### Films that contain lead: search for a given work function

We searched 11 films that contain lead for one with a work function of 4.283 eV (within 0.040 eV). Candidates were calculated one after another with PBE in VASP.

The mean nearest-neighbour distance of each candidate was already known from earlier calculations and is listed below.

| candidate | crystal structure | film | mean nearest-neighbour distance (Å) |
|---|---|---|---|
| Si2Ge3Pb(100) | I-4m2 | 8.2 Å | 2.54 |
| LaAl2Pb2(10-11) | P-3m1 | 10.9 Å | 2.95 |
| Cu3Au3Pb2Sb4(10-10) | – | 11 Å, Pb at the surface | 2.70 |
| CdPbBi2(001) | – | 13 Å, Cd at the surface | 3.12 |
| Pb6SeS5(010) | C2/m | 6.4 Å | 2.85 |
| Sr2Ag2PbAs(11-20) | P-6m2 | 4.7 Å | 2.89 |
| Si6SnPb(11-20) | R3m | 4.1 Å | 2.46 |
| Na2MgPb(10-10) | P6_3/mmc | 8.9 Å | 3.06 |
| AgPb(110) | CsCl type | 10.3 Å | 3.10 |
| TaPbSe2(11-20) | P-6m2 | 7.0 Å | 2.66 |
| InPb(11-20) | R-3m | 14.0 Å | 3.32 |

For films that contain lead, earlier results indicated that the work function is mostly smaller where the mean nearest-neighbour distance is larger. The choice was guided by this. A first calculation for Cu3Au3Pb2Sb4(10-10) gave 3.827 eV. This was too low, so a crystal with a smaller mean nearest-neighbour distance came next: Si6SnPb(11-20), whose mean nearest-neighbour distance is 2.46 Å. It gave 4.724 eV. Following a straight line through the last two points, we aimed for a mean nearest-neighbour distance of about 2.58 Å. The nearest remaining crystal, Si2Ge3Pb(100) at 2.54 Å, gave 4.545 eV. A linear estimate gave about 2.66 Å for the mean nearest-neighbour distance. The closest candidate left was TaPbSe2(11-20), with 2.66 Å, and it came out at 4.284 eV. This was the crystal we were looking for, so the search ended after four runs.